**On the biaxial strain in the (0001) plane required for a chosen in-plane stress in AlGa3InSb5 (R3m)**

The task is to determine the biaxial strain in the (0001) plane that brings the in-plane stress of AlGa3InSb5 (R3m) to -1.0 GPa ± 0.2 GPa, by calculations with revTPSS in VASP. Calculations are available only at -2, -1, +1 and +2 %.

A first calculation at +2 % yields 1.9 GPa. It is established that more stretching needs more tensile stress. With the value so far too high, the search continues at -1 %. The result is -1.1 GPa. This is within the tolerance, and the search ends. Interpolation between the runs gives about -0.90 % for a value of exactly -1.0 GPa.